Finding the biaxial strain in the (0001) plane that gives SnS2 (P6_3mc) the wanted volume per atom

To find the biaxial strain in the (0001) plane that brings the volume per atom of SnS2 (P6_3mc) to 23.256 Å³, within a tolerance of 0.040 Å³, a sequence of r2SCAN+D3(BJ) calculations was run with VASP. Only the settings -1, 0, +1 and +2 % are accessible to the calculations, which restricts the comparison to these points.

Starting at 0 %, one obtains 22.985 Å³. The result so far was too low, and since stretching a crystal usually gives it more volume, the next run used +2 %, which gave 23.550 Å³.

A straight line through the last two runs reaches the target at about +1.0 %, and the nearest available setting, +1 %, gives 23.247 Å³. This value is within the tolerance of the target, so no further runs were needed, and the search was complete after three runs.